**Selecting from crystals of space group P4/mmm by elastic constant C12**

Which of 10 crystals of space group P4/mmm has an elastic constant C12 of 102 GPa, to within 5 GPa? Each candidate is calculated in turn with SevenNet-l3i5 in SevenNet 0.13.0. The candidates and their volume per atom, taken from earlier calculations, are shown below.

| candidate | volume per atom (Å³) |
|---|---|
| Nd2Ti2SeO5 | 14.52 |
| SrAl2PbO6 | 11.23 |
| Ni5GeAs | 12.28 |
| Sr2HfPbO6 | 14.92 |
| MnPt | 15.21 |
| CsLaSb2O7 | 16.39 |
| Mg4GeSn | 24.22 |
| Mn6GeSn | 13.54 |
| Ca2Ti2O5 | 12.33 |
| ZrVC2 | 11.28 |

The choice is guided by earlier results for crystals of space group P4/mmm: in these, the elastic constant C12 is mostly lower where the volume per atom is larger.

The first candidate is ZrVC2, with an elastic constant C12 of 165 GPa. As the result is too high, the search moves to a larger volume per atom, choosing MnPt (15.21 Å³). This gives 162 GPa. Too high, so CsLaSb2O7 is chosen next for its larger volume per atom of 16.39 Å³. Its result is 24 GPa. The search ended without a match. Going by the results so far and the rule that guided the search, the wanted crystal should have a volume per atom between 15.21 Å³ and 16.39 Å³, but none of the untried candidates falls within that range. The closest result was that of MnPt, at 162 GPa.